Selecting from crystals that contain arsenic by longitudinal speed of sound

Problem: which of the 14 crystals that contain arsenic has a longitudinal speed of sound of 3.666 km/s, to within 0.100 km/s? The longitudinal speed of sound is calculated with PBEsol in VASP, one candidate at a time.

The candidates are listed below with their mean atomic mass, which is known beforehand.

\begin{tabular}{lrr}
\hline
candidate & structure & mean atomic mass (u) \\
\hline
Al4As3N & Pmm2 & 43.34 \\
Mg2HgAs2 & P3m1 & 79.81 \\
B3BiSbAs & P3m1 & 73.02 \\
Hg2GeSnAs4 & I-4 & 111.53 \\
CaAuAs & half-Heusler & 103.99 \\
MgAs3P & Pc & 56.01 \\
BAs & zinc blende & 42.87 \\
Ga3AsN2 & I-4m2 & 52.02 \\
Ga4AsP3 & R3m & 55.84 \\
Al2Ga2SbAs3 & Pmm2 & 67.49 \\
PdPtAs4 & C2 & 100.20 \\
AlGaSbAs & Cm & 73.35 \\
Al3GaInAs5 & Cm & 64.01 \\
GaBAs2 & P-4m2 & 57.59 \\
\hline
\end{tabular}

In earlier results for crystals that contain arsenic, the mean atomic mass and longitudinal speed of sound mostly move in opposite directions, a higher mean atomic mass going with a lower longitudinal speed of sound. This shapes the choice. Starting with MgAs3P, the calculated longitudinal speed of sound is 4.588 km/s. Since the value exceeds the target, we choose a higher mean atomic mass: AlGaSbAs (73.35 u), which gives 4.685 km/s. Contrary to the rule of thumb, AlGaSbAs took the result further from the target. The mean atomic mass alone does not decide the matter, and we go on. Since the value exceeds the target, we choose a higher mean atomic mass: PdPtAs4 (100.20 u), which gives 4.330 km/s. The result is too high, so a crystal with a higher mean atomic mass comes next: Hg2GeSnAs4, with a mean atomic mass of 111.53 u. It gives 3.655 km/s. That is close enough to the target, so this crystal is the answer.